Target: a density of 9.089 g/cm³ for W2MoSi6 (C222), to within 0.030 g/cm³, by varying the biaxial strain in the (100) plane. Calculations were done with PBEsol in the unnamed code. The settings open to us are limited to -2.4, -1.2, 0, +1.2 and +2.4 %.

The run at 0 % comes out at 8.784 g/cm³. Stretching a crystal usually lowers its density, as is well established. With the value too low, the search moves to -2.4 % and obtains 9.106 g/cm³. Close enough to 9.089 g/cm³, so the search is complete.